Solving for strain along [1-100] under uniaxial stress: the uniaxial stress of AlGa2P3 (P3m1)

For AlGa2P3 (P3m1), we search for the strain along [1-100] under uniaxial stress at which the uniaxial stress equals −2.925 GPa within 0.300 GPa. All runs use PBE in GPAW 26.7.0. The set of possible settings consists of -2.4, -1.2, +1.2 and +2.4 % and nothing in between.

A first run at +2.4 % returns 3.016 GPa. The current result is too high. We use the fact that more stretching needs more tensile stress and choose −1.2 % as the next setting. This run gives −1.515 GPa.

A straight line through the last two runs reaches the target at about −2.3 %. The nearest available setting, −2.4 %, gives −3.047 GPa. With this run the target −2.925 GPa is met within the tolerance. The search is complete after three runs.